### BaMnGe (P4/nmm): adjusting biaxial strain in the (001) plane to reach a given maximum atomic spin moment

At what biaxial strain in the (001) plane does BaMnGe (P4/nmm) have a maximum atomic spin moment of 3.35 μB, to within 0.01 μB? I find out with calculations in VASP 6.6.1, using PBE. The available settings are limited to -2.4, -1.6, -0.8 and 0 %. No other settings can be run.

The first run, at 0 %, gives 3.41 μB. The first run used a setting at one end of the available range, and its result was too high. Only the settings on one side of it are left, so I run −1.6 % next. It gives 3.35 μB. This result lies close enough to 3.35 μB, and the search ends after two runs.